# Finding the strain along [11-20] under uniaxial stress that gives BN (R3m) a chosen isotopically pure lattice thermal conductivity at 300 K

For BN (R3m), we search for the strain along [11-20] under uniaxial stress that gives an isotopically pure lattice thermal conductivity at 300 K of 374.7 W/(m K) within 7.0 W/(m K). The calculations use r2SCAN+rVV10 in VASP. Only the settings -1, 0, +1 and +2 % are open to calculation.

Our first run uses 0 % and returns 327.9 W/(m K). This lies below the target, and a single run does not show which way to go, so we make a second run at -1 %, which gives 270.0 W/(m K). A straight line through the two latest results crosses the target near +0.8 %. We therefore calculate at +1 %, the nearest setting, and get 376.3 W/(m K). The value falls within the tolerance, and the search concludes here.